## Crystals with the zinc-blende structure screened for a target lattice parameter a

Calculations with PBEsol+SOC in VASP are used to identify which of 10 crystals with the zinc-blende structure has a lattice parameter a of 5.773 Å, to within 0.020 Å. They are done one candidate at a time. The candidates and their known mean atomic mass are as follows.

| candidate | mean atomic mass (u) |
|---|---|
| InP | 72.90 |
| HgTe | 164.09 |
| TaGe | 126.79 |
| AlAs | 50.95 |
| SiGe | 50.36 |
| GeSn | 95.67 |
| InAs | 94.87 |
| TiGe | 60.25 |
| GaAs | 72.32 |
| ZnSe | 72.18 |

Since earlier results for crystals with the zinc-blende structure show that a higher mean atomic mass mostly comes with a larger lattice parameter a, the candidates are chosen with this in mind.

The calculation for InP, the first candidate, yields 5.877 Å. Since the value lies above the target, AlAs follows, with its lower mean atomic mass of 50.95 u. It yields 5.682 Å. From the last two results, a linear estimate places the target near a mean atomic mass of 61.19 u. TiGe, with 60.25 u, is the nearest candidate left and gives 5.770 Å. With this value the target of 5.773 Å is met within the tolerance, and this crystal is taken as the one sought.